**Selection from crystals of space group P4_2/nmc by band gap**

Among 8 crystals of space group P4_2/nmc, one with a band gap of 1.0 eV within 0.2 eV is searched for. Each candidate is calculated in turn with HSE06@PBE using GPAW 26.7.0. Prior to these calculations, the structures had been relaxed with PBEsol.

Known values of the mean atomic mass for all candidates are as follows.

```
candidate  mean atomic mass (u)
Zn3P2                      51.6
ZrO2                       41.1
NaAlH4                      9.0
SnO2                       50.2
NaGaH4                     16.1
ZrSe2                      83.1
CsInCl4                    64.9
NaBH4                       6.3
```

For crystals of space group P4_2/nmc, earlier calculations indicate that the band gap is mostly smaller where the mean atomic mass is higher. Candidates are selected with this in mind.

A band gap of 6.1 eV is obtained for ZrO2, the first candidate.

This is too high, so a crystal with a higher mean atomic mass is taken next: ZrSe2, with 83.1 u. It gives 1.2 eV.

With two runs made in total, this crystal is identified as the one sought.